Finding the biaxial strain in the (010) plane that gives B6PN5 (Cm) a chosen minimum direct gap

Problem: find the biaxial strain in the (010) plane for which the calculated minimum direct gap of B6PN5 (Cm) lies within 0.020 eV of 2.081 eV. Method: PBEsol, in VASP 6.6.1. Only the following settings are available for runs: -2, -1, 0, +1 and +2 %.

We begin at -1 % and obtain 2.010 eV. This is too low, and one run cannot tell us which way to go. A second run at -2 % gives 2.075 eV. This result is close enough to the target of 2.081 eV, and we stop here after two runs.